Calculations with LDA in FLEUR were used to find the number of layers at which the band gap of WTe2 (P6_3/mmc) is 0.94 eV, within 0.01 eV. Structures were not relaxed at this level but taken from a rev-vdW-DF2 relaxation. There are no runs outside 1, 2, 3 and 4 layers, so intermediate settings cannot be checked.

First run, at 4 layers: 0.89 eV. Too low at the extreme setting means the remaining settings are all on one side. The next run uses 3 layers and returns 0.94 eV. The target was 0.94 eV, and this result is within the tolerance, which ends the search.